At what pressure does the minimum direct gap of Sc2AlInN4 (Pmmm) come to 0.863 eV, within 0.005 eV? Calculations with PBE in VASP 6.6.1 provide the answer. Before these calculations, I relaxed the crystal structures with PBEsol. Only a fixed set of settings could be run, namely 0, 5, 10, 15 and 20 GPa.

I began at 10 GPa, which gave 0.808 eV. The result lay below the target, and with only one run the direction was unclear. A run at 15 GPa gave 0.780 eV.

A linear estimate from the last two results puts the target near 0.2 GPa. I used the closest available setting, 0 GPa, which gave 0.861 eV. This is within the tolerance, so the search ended there after three runs.

All of the calculations discussed above are summarised in the following table in order of execution.

| pressure (GPa) | minimum direct gap (eV) |
|---|---|
| 10 | 0.808 |
| 15 | 0.780 |
| 0 | 0.861 |